## The strain along the line at right angles to a shortest lattice vector under uniaxial stress at which MnCdCl4 (single layer) reaches a given band gap

The task here is to find the strain along the line at right angles to a shortest lattice vector under uniaxial stress at which the band gap of MnCdCl4 (single layer) comes to 4.63 eV, within 0.01 eV. We answer it by calculation with HSE06 in VASP. All crystal structures were first relaxed with a different method, namely PBEsol, and then used in these calculations. Only a discrete set of settings can be examined here, namely -2, -1, 0, +1 and +2 %.

The search starts at +2 %, where the calculation gives 4.58 eV. Because the opening run used a setting at the end of the range and fell short, every remaining candidate lies on a single side of it. We take 0 % next and obtain 4.68 eV. The last two runs, joined by a straight line, point to roughly +1.0 %. At +1 %, the nearest available setting, the result is 4.63 eV. This is close enough to the target, and no further run is needed.